## Finding the biaxial strain in the (0001) plane at which AlGaO3 (R-3) reaches a target strain normal to the plane

For AlGaO3 (R-3), we look for the biaxial strain in the (0001) plane that gives a strain normal to the plane of -1.80 % within 0.20 %. Each run is a calculation with PET-OMat-S in UPET 0.3.1. Calculations can be carried out only at the following settings: -3, -1.5, +1.5 and +3 %.

Starting at +1.5 %, the value comes out as -0.85 %. Because the current value is too high and a crystal that is stretched in a plane usually gets thinner across it, the setting is moved accordingly. The run at +3 % gives -1.68 %. This result lies within the tolerance of the target, and the search ends here.